Among 11 crystals that contain gallium, one with a band gap of 2.8 eV, within 0.1 eV, is sought. Calculations use TPSS in VASP 6.6.1, one candidate per run. Candidate formation energies from earlier calculations are tabulated below.

| candidate | formation energy (eV/atom) |
|---|---|
| LiGaO2 (I4_1/amd) | -2.03 |
| Ga2Si2O7 (C2/m) | -2.38 |
| Sc2GaInSe6 (P-6m2) | -0.98 |
| AlGa2As2N (I-4m2) | -0.19 |
| AlGaIn4As3P3 (Cm) | -0.26 |
| Ga4CO4 (Cmc2_1) | -1.41 |
| Al2Ga3InSb6 (P3m1) | -0.10 |
| BaGaCuP2 (I-4m2) | -0.61 |
| Ga3As2P (Imm2) | -0.36 |
| Al2Ga3N5 (I-4m2) | -0.89 |
| LiGaCdPt (F-43m) | -0.47 |

Guide for crystals that contain gallium: a higher formation energy mostly means a smaller band gap, according to earlier results.

1. Candidate 1: Ga2Si2O7. Result: 3.8 eV.
2. The result is above the target, so the next candidate has a higher formation energy: LiGaO2, at -2.03 eV/atom. It gives 3.4 eV.
3. A straight line through the last two results places the target at a formation energy of about -1.50 eV/atom. Of the remaining candidates, Ga4CO4 is nearest, at -1.41 eV/atom, and gives 2.8 eV.

This crystal meets the target of 2.8 eV within tolerance. The search ends after three runs.